Calculations with PET-OMat-S in UPET 0.3.1 were used to locate the biaxial strain in the (001) plane at which the density of MgRuSn4 (I4/mcm) came to 7.63 g/cm³, within 0.02 g/cm³. Only the settings -2.4, -1.2, 0, +1.2 and +2.4 % were available for the calculations.

A first calculation was performed at 0 % and yielded 7.46 g/cm³. The next step followed from the fact that stretching a crystal usually lowers its density. Given that the value so far was too low, -1.2 % was evaluated and produced 7.57 g/cm³. A straight line through the last two runs reached the target at about -1.9 %. The nearest available setting, -2.4 %, gave 7.67 g/cm³. The results for -2.4 % and -1.2 %, adjacent among the available settings, enclosed the target of 7.63 g/cm³, but both missed the tolerance. With 7.67 g/cm³, -2.4 % was the closer of the two. A linear estimate between them located the target near -1.9 %.

The runs were performed in the sequence given in the following table.

```
strain (%)  density (g/cm³)
0                      7.46
-1.2                   7.57
-2.4                   7.67
```